The question was which of 10 calcium-doped crystals that contain oxygen has a gap between filled and empty levels of 2.5 eV, within 0.1 eV. I calculated the gap between filled and empty levels one candidate at a time with PBEsol in the unnamed plane-wave code.

The table below collects the change in volume per atom of the candidates from earlier calculations.

```
candidate,crystal structure,defect,change in volume (%)
BaO,NiAs type,"Ca-doped, cell of 36 atoms",-1.70
ScTaO4,P2/c,"Ca-doped, cell of 24 atoms",3.24
BaY2O4,spinel,"Ca-doped, cell of 56 atoms",-1.27
La2MgMnO6,R-3,"Ca-doped, cell of 40 atoms",2.75
Sr3V2O8,R-3m,"Ca-doped, cell of 52 atoms",-0.55
Gd2O3,Ia-3,"Ca-doped, cell of 40 atoms",-0.33
LiLa2FeO6,R-3,"Ca-doped, cell of 40 atoms",-0.56
BaTiO3,Amm2,"Ca-doped, cell of 40 atoms",-1.20
LiNbO3,R3c,"Ca-doped, cell of 40 atoms",3.14
SrSiO3,cubic perovskite,"Ca-doped, cell of 40 atoms",-0.80
```

To choose, I relied on what earlier results show for calcium-doped crystals that contain oxygen: where the change in volume per atom is larger, the gap between filled and empty levels is mostly smaller.

1. Ca-doped ScTaO4 came first and gave 0.0 eV.
2. Too low, so I picked Ca-doped Gd2O3, whose change in volume per atom of −0.33 % is smaller. Its result was 0.0 eV.
3. Since the result was too low, I moved to a crystal with a smaller change in volume per atom, Ca-doped BaO (−1.70 %), and got 2.5 eV.

This one fits, and the search ended after three runs.